Which of 10 sheets that contain bismuth has an energy above the bulk of 0.36 J/m², within 0.01 J/m²? To answer this, we calculate the energy above the bulk of one candidate after another with PET-MAD-S 1.6+D3(BJ) in UPET 0.3.1. We begin from the values of mean nearest-neighbour distance found in earlier calculations, which are given for each candidate in the table.

```
candidate	form	mean nearest-neighbour distance (Å)
Bi4Sb2Te9	single layer	3.051
Bi2TeSe2	single layer	2.933
BiSbN2F2	single layer	2.060
Bi5SbTe9	single layer	3.057
Bi2Te3	2 layers	3.092
ZnBi2Se4	single layer	2.767
AgBiAsCl	single layer	2.664
Bi2SbAsTe5Se	2 layers	2.937
AgBiPCl	single layer	2.622
Bi2BrClO2	2 layers	2.583
```

The choice is guided by a tendency seen in earlier results for sheets that contain bismuth: a larger mean nearest-neighbour distance mostly goes with a lower energy above the bulk.

Starting with AgBiPCl, we obtain 0.84 J/m². As the result is too high, we proceed to Bi2Te3, whose mean nearest-neighbour distance of 3.092 Å is larger. The calculation gives 0.33 J/m². Joining the last two results by a straight line, we expect the target at a mean nearest-neighbour distance of roughly 3.064 Å. Among the candidates left, Bi5SbTe9 (3.057 Å) is nearest, and its result is 0.33 J/m². The value lies below the target, which points to a crystal with a smaller mean nearest-neighbour distance. For Bi4Sb2Te9, with 3.051 Å, the result is 0.33 J/m². As the result is too low, we proceed to Bi2SbAsTe5Se, whose mean nearest-neighbour distance of 2.937 Å is smaller. The calculation gives 0.36 J/m². For Bi2SbAsTe5Se we obtain 0.36 J/m², which satisfies the condition. This concludes the search after five runs.